The task is to find, among 9 point defects in crystals that contain oxygen, one with a change in volume per atom of 5.274 % within 0.200 %. Candidates are calculated one by one with HISS in the unnamed code. From earlier calculations, the candidates have the following values of distance to the site's neighbours:

| candidate | crystal structure | defect | mean distance to neighbours (Å) |
|---|---|---|---|
| BaO | NiAs type | Rb-doped, cell of 36 atoms | 2.90 |
| LiNbO3 | R3c | 25% Si | 1.79 |
| RuO2 | P4_2/mnm | Si-doped, cell of 24 atoms | 2.20 |
| Sr2TiO4 | I4/mmm | 2.78% Se | 2.52 |
| Sr2Cu3O5 | Cmmm | S-doped, cell of 40 atoms | 2.11 |
| SrO2 | Cmcm | 25% Ba | 2.64 |
| ZnWO4 | P2/c | Mo-doped, cell of 24 atoms | 1.92 |
| Ga2O3 | C2/m | 8.33% Ni | 1.96 |
| SiSn6O8 | F-43m | 16.7% Ge | 1.85 |

Among point defects in crystals that contain oxygen, a larger distance to the site's neighbours has mostly gone with a larger change in volume per atom in earlier results, and the search uses this as a guide.

1. The calculation for S-doped Sr2Cu3O5 comes first and yields 1.251 %.
2. This is too low, so the next candidate has a larger distance to the site's neighbours: SrO2 with 25% Ba, at 2.64 Å. It gives 5.473 %.

This is the crystal that was looked for, and the search stops here.